This search goes through 11 crystals of four elements to find one with a minimum direct gap of 0.7 eV, within 0.1 eV. The minimum direct gap is calculated with B1WC in VASP 6.6.1, one candidate at a time. As a preparation step, all crystal structures were relaxed with r2SCAN.

The mean atomic mass of each candidate is already known, as listed in the table below.

| candidate | structure | mean atomic mass (u) |
|---|---|---|
| AlGa4In3As8 | Pm | 78.1 |
| Al2InAsP2 | I-4m2 | 50.9 |
| AlGa4In3N8 | Pm | 47.6 |
| Mg4ZnHgO6 | P-3m1 | 38.3 |
| Al2GaAsP2 | I-4m2 | 43.4 |
| Cu2HgSiTe4 | Pmn2_1 | 108.3 |
| CdCu2GeTe4 | I-4 | 102.8 |
| CdCu2SnSe4 | I-42m | 84.3 |
| Al2InSbP2 | Cm | 58.7 |
| AlGa4In3P8 | Pm | 56.1 |
| LiCSN | R3m | 16.3 |

Here a trend helps: among crystals of four elements, a higher mean atomic mass mostly goes with a smaller minimum direct gap, according to earlier results. This guides which candidate to try next.

First on the list is Mg4ZnHgO6, which gives a minimum direct gap of 2.4 eV.

The value lies above the target. A crystal with a higher mean atomic mass is therefore next: AlGa4In3As8, whose mean atomic mass is 78.1 u. It gives 0.7 eV.

This crystal matches the target, which ends the search after two runs.